Among 12 crystals that contain gallium, which one has a band gap of 1.299 eV, within 0.070 eV? PBEsol+D3(BJ) calculations in GPAW are run for one candidate at a time. Structures were relaxed with r2SCAN before these calculations.

For every candidate, the mean atomic mass is already known. It is listed below.

| candidate | mean atomic mass (u) |
|---|---|
| Ga2SbAs2P (Cm) | 73.7 |
| Ga3InSbP3 (Cm) | 67.3 |
| GaIn2B3Sb6 (P3m1) | 88.5 |
| Zn2GaAgSe4 (I-42m) | 78.0 |
| Ga2InSb3 (I-4m2) | 103.3 |
| GaSb3N4 (P3m1) | 61.4 |
| Al2GaB3Sb6 (P3m1) | 73.9 |
| AlGa2As2P (Imm2) | 57.9 |
| Mg2GaAgS4 (Pmn2_1) | 44.3 |
| GaHgSbTe (R3m) | 129.9 |
| GaAlP2 (I-42d) | 39.7 |
| Al2Ga2InN5 (Cm) | 37.8 |

For crystals that contain gallium, earlier results indicate that the band gap is mostly smaller where the mean atomic mass is higher. The search uses this to decide which candidate to try. Starting with Al2GaB3Sb6 gives a band gap of 0.000 eV. This is too low. The next candidate is GaAlP2, whose mean atomic mass is lower, at 39.7 u. It gives 1.485 eV. A straight line through the last two results puts the target at a mean atomic mass of about 44.0 u. Of the candidates left, Mg2GaAgS4 comes nearest, with 44.3 u. It gives 2.174 eV. Mg2GaAgS4 goes against the rule of thumb. Its result is further from the target. The mean atomic mass alone does not decide. The search continues. Since the value is too high, we choose Ga2SbAs2P, whose mean atomic mass is higher, at 73.7 u. Its result is 0.000 eV. The last two results, joined by a straight line, point to a mean atomic mass of about 56.1 u. AlGa2As2P, at 57.9 u, is the closest left. It gives 1.306 eV. With 1.306 eV, AlGa2As2P is close enough to 1.299 eV. The search ends after five runs.